Calculations (MEAM, LAMMPS 22 Jul 2025) are used to find at which biaxial strain in the (010) plane the mean nearest-neighbour distance of Ni6Pd (Immm) equals 2.501 Å, to within 0.002 Å. No settings other than -0.8, 0, +0.8 and +1.6 % can be run.

The first run is made at 0 %. Result: 2.485 Å. Result so far: too low. It is known that stretching a crystal usually moves its atoms apart. Accordingly, +1.6 % was run next and gave 2.514 Å. A straight line through the last two runs reaches the target at about +0.88 %. The nearest available setting, +0.8 %, gives 2.501 Å. This meets the target of 2.501 Å within the tolerance. No further runs were made.